### Finding the pressure at which AlGaIn2O6 (P-6m2) reaches a set density

For AlGaIn2O6 (P-6m2), find the pressure at which the density comes to 6.428 g/cm³ within 0.010 g/cm³. Each run is a calculation with WC in SIESTA. Results can be obtained for 0, 3, 6 and 9 GPa, and for no other settings.

The first run, at 0 GPa, gives 6.156 g/cm³.

Here the value is too low. It is known that pressure raises the density, so 6 GPa is chosen next. The run gives 6.346 g/cm³.

By a linear estimate from the last two runs, the target lies near 8.6 GPa. The closest setting available, 9 GPa, gives 6.432 g/cm³.

This is within the tolerance, so the search ends here.